Which of 8 crystals that contain zinc has a band gap of 0.95 eV, within 0.10 eV? The band gap was calculated for one candidate at a time with vdW-DF2 in SIESTA 5.4.2. All calculations start from structures relaxed with PBE. The mean atomic mass is available for all candidates and is tabulated here.

```
candidate            mean atomic mass (u)
Zn2SiSnN4 (I-4)                     41.70
SrZnPF (P4/nmm)                     50.74
Zn3P2O8 (C2/c)                      29.70
MgZn2 (cubic Laves)                 51.69
HfZnIn2O6 (P-6m2)                   56.95
ZnGa4CdO8 (F-43m)                   41.76
ZnNi (P4/mmm)                       62.04
Sc4ZnCdO8 (F-43m)                   34.69
```

Earlier results for crystals that contain zinc show that those with a higher mean atomic mass mostly have a smaller band gap. This tendency guides the choice of the next candidate.

The search begins with Zn3P2O8, which gives 3.44 eV. To lower the result, a candidate with a higher mean atomic mass is needed. MgZn2, at 51.69 u, gives 0.00 eV. Linear estimate from the last two points: target at a mean atomic mass of about 45.62 u. Closest remaining candidate: ZnGa4CdO8, at 41.76 u. Result: 1.83 eV. The next candidate is SrZnPF, selected for its higher mean atomic mass of 50.74 u, since the previous value was too high. Its result is 0.90 eV. This crystal meets the target within the tolerance and is the one sought.